Calculations with LAMMPS at the Vashishta level are employed to determine the biaxial strain in the (0001) plane at which the strain normal to the plane of SiC (wurtzite) equals 0.6 % within 0.1 %. Calculations are available only at -1.5, -0.75, +0.75 and +1.5 %, so the answer has to be drawn from these settings.

The opening run is made at +0.75 % and returns -0.6 %. The result so far was too low, and since a crystal that is stretched in a plane usually gets thinner across it, the next run used -0.75 %, which gave 0.6 %. This lies within the tolerance, and the search ended there.